The share of Si replaced by Ge at which Si3N4 (Fd-3m) reaches a target mean nearest-neighbour distance

At which share of Si replaced by Ge does the mean nearest-neighbour distance of Si3N4 (Fd-3m) come to 1.9189 Å, within 0.0060 Å? I answered this with calculations using PET-OMAD-S in UPET. Only 0, 33.3, 50, 83.3 and 100 % can be used as settings.

At 83.3 %, the first calculation yields 1.9048 Å. Because the result is too low and a single point gives no direction, the next run was at 100 %. It yields 1.9228 Å. The value is within the tolerance, so the search was complete after two runs.